Among 12 films that contain antimony, we looked for an ionisation energy of 5.281 eV, within 0.020 eV. The ionisation energy was computed with LDA in VASP 6.6.1 for one candidate at a time. We took the structures from earlier relaxations with PBE. We list below the band gap of each candidate. The values come from earlier calculations.

| candidate | crystal structure | film | band gap (eV) |
|---|---|---|---|
| BiSb2I2Br(100) | P2_1 | 8.7 Å | 1.144 |
| AlGaSbAs(11-20) | P3m1 | 6.3 Å | 0.509 |
| InSb(110) | zinc blende | 14.1 Å | 0.317 |
| Bi2Sb2Te3Se3(010) | Cm | 8.4 Å | 0.807 |
| Ge2BiSbTe5(010) | Cm | 12.3 Å | 0.548 |
| Al3Ga2SbAs4(11-20) | R3m | 8.3 Å | 0.924 |
| GaAlSb2(11-20) | R3m | 4.4 Å | 1.108 |
| Ga3Sb2As(010) | Imm2 | 12.9 Å | 0.227 |
| GaSb(110) | zinc blende | 11.0 Å | 0.341 |
| GaIn2SbAs2(11-20) | P3m1 | 6.6 Å | 0.336 |
| Sn2Sb2Se5(010) | Cm | 5.9 Å | 1.087 |
| GaInSbAs(100) | Pmm2 | 10.9 Å | 0.327 |

For films that contain antimony, earlier results show that the ionisation energy is mostly higher where the band gap is larger. The search made use of this.

For BiSb2I2Br(100), the first candidate, the ionisation energy is 5.619 eV.

To lower the result, we chose Bi2Sb2Te3Se3(010), whose band gap is smaller (0.807 eV). This gives 5.170 eV.

A straight line through the last two results points to a band gap near 0.890 eV. The nearest candidate left is Al3Ga2SbAs4(11-20) (0.924 eV), and it gives 5.270 eV.

This is the crystal that was sought.